## The mean nearest-neighbour distance of AlIn5P6 (P-4m2) as a function of pressure: locating the target

For AlIn5P6 (P-4m2), we are looking for the pressure that gives a mean nearest-neighbour distance of 2.491 Å within 0.003 Å. Each run is an SCAN calculation in VASP. We can carry out the calculations at 0, 1.5, 3 and 6 GPa, and at no other settings.

Starting from 0 GPa, we get 2.506 Å.

So far the result is too high. Since pressure usually brings the atoms closer together, we moved to 1.5 GPa next, and that gave 2.490 Å. That is within the tolerance, so the search ends here after two runs.